At which share of Ge replaced by Si does the density of Ge3Sn (P3m1) come to 3.878 g/cm³, within 0.090 g/cm³? This was determined from r2SCAN calculations in VASP 6.6.1. Apart from 0, 11.1, 55.6, 88.9 and 100 %, no settings are accessible to the runs.

At 11.1 %, a value of 5.238 g/cm³ is obtained. This is too high, and from one run the direction to go is not known, so a second run is made at 55.6 %. It gives 4.457 g/cm³. The linear estimate based on the last two points is about 89 %. Since 88.9 % is the nearest setting that can be used, it was run next and yields 3.816 g/cm³. That lies within the tolerance, and no further runs were needed.